### Control of band gap in Sr2ZrSnO6 (P4/m) by biaxial strain in the (110) plane

Problem: determine the biaxial strain in the (110) plane that gives Sr2ZrSnO6 (P4/m) a band gap of 2.84 eV ± 0.01 eV. Method: PBEsol, as run in SIESTA 5.4.2. The setting can take only the values -1, -0.5, 0, +0.5 and +1 %, and each run uses one of these.

A first calculation at 0 % gives 2.96 eV.
The result exceeds the target, but from one run alone the direction of change is unknown. A second run at +0.5 % gives 2.90 eV.
A straight line through the last two points puts the target near +1.00 %. We run at +1 %, the nearest available setting, and obtain 2.84 eV.
The target is reached within the tolerance after three runs, and the search ends here.

The table that follows summarizes every run above, ordered as performed.

```json
[
  {"strain (%)": 0, "band gap (eV)": 2.96},
  {"strain (%)": 0.5, "band gap (eV)": 2.90},
  {"strain (%)": 1, "band gap (eV)": 2.84}
]
```